### Setting the minimum optical phonon frequency of BN (zinc blende) by varying the strain along [111] under uniaxial stress

We seek the strain along [111] under uniaxial stress at which BN (zinc blende) has a minimum optical phonon frequency of 927.49 cm⁻¹. A deviation of 4.00 cm⁻¹ is accepted. The minimum optical phonon frequency is calculated with GFN1-xTB, using tblite. Runs are possible at -3, -1.5, +1.5 and +3 %, and at no other setting.

At −3 %, the starting point, the value is 1011.08 cm⁻¹.

The value from the first run is too high. That run used the outermost setting, so nothing lies further in that direction. We therefore turn to −1.5 %, and obtain 1009.22 cm⁻¹.

This moved toward the target but stopped short. A run further along, at +1.5 %, gives 967.45 cm⁻¹.

The last two runs define a straight line. It meets the target at roughly +4.4 %. The closest setting available is +3 %, with a result of 926.38 cm⁻¹.

At +3 %, the result of 926.38 cm⁻¹ is acceptable. The search is complete.